Dependence of the density of WS2 (P6_3/mmc) on strain along [1-100] under uniaxial stress

For WS2 (P6_3/mmc), the strain along [1-100] under uniaxial stress was sought at which the density equalled 7.67 g/cm³ to within 0.01 g/cm³. The density was calculated with optB86b-vdW using VASP 6.6.1. The calculations were restricted to -1, 0, +1 and +2 %, and no other settings were available.

At +1 %, the initial calculation yielded 7.58 g/cm³. The current value was too low, and because stretching a crystal usually lowers its density, the search turned to the side this implied. At 0 % the result was 7.63 g/cm³. Drawing a straight line through the two most recent results gave an estimate of about -0.8 %. At -1 %, the nearest setting available, the value was 7.67 g/cm³. As this was within the tolerance, the search stopped at that point.

The runs were made in the order shown in the table below.

| strain (%) | density (g/cm³) |
|---|---|
| 1 | 7.58 |
| 0 | 7.63 |
| -1 | 7.67 |